**The maximum zone-centre phonon frequency without LO shift of crystals of space group R-3m that contain bismuth: looking for a target value**

Out of 11 crystals of space group R-3m that contain bismuth, I looked for one with a maximum zone-centre phonon frequency without LO shift of 113 cm⁻¹, within 10 cm⁻¹. Each candidate was calculated in turn using SevenNet-l3i5 in SevenNet 0.13.0.

Earlier calculations give the volume per atom for every candidate, as shown in the following table.

```
candidate  volume per atom (Å³)
GaPd3BiS2                19.154
Cs2Pb3Bi                 39.795
KBiO2                    18.005
RbBiF4                   18.888
Pd3Bi2Se2                21.748
Al2BiP                   21.400
Rb2Pb3Bi                 38.193
Bi                       36.908
KBiF4                    17.718
CsBiF4                   20.358
LiBiO2                   13.759
```

Previous results indicate that, for crystals of space group R-3m that contain bismuth, those with a larger volume per atom tend to have a lower maximum zone-centre phonon frequency without LO shift. I used this to select the candidates.

First, RbBiF4 was calculated, and the result is 418 cm⁻¹.

The value is above the target, so the next candidate has a larger volume per atom. This is Rb2Pb3Bi (38.193 Å³), which gives 64 cm⁻¹.

Based on a straight line through the last two results, the volume per atom needed is about 35.521 Å³. The closest remaining candidate is Bi (36.908 Å³), giving 109 cm⁻¹.

Since this is within the tolerance, the search ended here with the crystal that was being looked for, having needed three runs.